**Finding the pressure that gives SnPbO3 (cubic perovskite) a chosen lattice parameter a**

The task: find the pressure at which SnPbO3 (cubic perovskite) has a lattice parameter a of 4.09 Å, give or take 0.01 Å. Calculations with PBE, run in Quantum ESPRESSO, will answer it. For this question, the allowed settings are 0, 2, 4 and 8 GPa. A run at any other setting is not possible.

Starting at 0 GPa, the result is 4.12 Å. So far the value is too high. Since pressure usually shortens the lattice parameters, the next setting should lie on the side this points to, so we try 4 GPa. It gives 4.09 Å. We are now within the tolerance, which ends the search after two runs.